# Target lattice parameter a of Si3Ge2 (Cm) and the pressure that yields it

This section determines the pressure that gives Si3Ge2 (Cm) a lattice parameter a of 13.03 Å, within 0.01 Å, from PBE calculations in GPAW. The available settings are limited to 0, 1, 2 and 3 GPa.

A first run at 0 GPa gives a value of 13.09 Å. The current value is too high. Since pressure usually shortens the lattice parameters, the next run uses 2 GPa and gives 12.98 Å. The last two runs define a straight line that meets the target at about 1.1 GPa. We therefore calculate at 1 GPa, the nearest option, which gives 13.03 Å. This value is within the tolerance, which ends the search.